Here is the question. At which pressure does the density of ZnCu2GeSe4 (I-42m) reach 5.97 g/cm³, within 0.02 g/cm³? We answer it with PET-MAD-S 1.6 calculations in UPET. The catch is that runs exist for 0, 2, 4 and 6 GPa and for nothing in between.

Start with 0 GPa. The value comes out at 5.52 g/cm³.

The value came out too low. What we know is that pressure raises the density. So 4 GPa is the sensible next step. It gives 5.84 g/cm³.

Draw a straight line through the last two runs. It hits the target at about 5.6 GPa. The nearest setting we can use is 6 GPa, and it gives 5.97 g/cm³.

That result falls inside the tolerance. The search ends here, with three runs in total.